## Control of the in-plane stress of CoNiPt (Imm2) by the biaxial strain in the (001) plane

At which biaxial strain in the (001) plane does the in-plane stress of CoNiPt (Imm2) reach −3.5 GPa, within 0.8 GPa? MACE-MPA-0 calculations in MACE answer this. Calculations are available only at the following settings: -2, -1, +1 and +2 %.

A first run is made at +2 %. It gives 7.3 GPa. Because more stretching needs more tensile stress and the value so far is too high, −1 % is the setting to try next. It gives −4.0 GPa. With this value inside the tolerance, the search is complete after two runs. By interpolation, the setting for exactly −3.5 GPa is about −0.87 %.